We have been determining, by calculation with MEAM in LAMMPS, which strain along [11-20] under uniaxial stress gives NiPd (R-3m) a mean nearest-neighbour distance of 2.6305 Å to within 0.0030 Å. The set of settings we were able to run comprises -1.5, -1, -0.5 and 0 % and nothing else.

Our starting point was 0 %, where the calculation gave 2.6394 Å. The value obtained so far was too high, and since stretching a crystal usually moves its atoms apart, the search moved to -1 %, which gave 2.6378 Å.

Because the last step was too short, we took the next one further in the same direction, to -1.5 %, and obtained 2.6244 Å. The settings -1.5 % and -1 % are neighbours, and the target of 2.6305 Å lies between their results, yet both miss it by more than the tolerance allows. The closest result came from -1.5 %, at 2.6244 Å, and a linear interpolation suggests the target would be reached at about -1.27 %.

The table below lists all runs described so far, in the order in which they were made.

```
strain (%)  mean nearest-neighbour distance (Å)
0                                        2.6394
-1                                       2.6378
-1.5                                     2.6244
```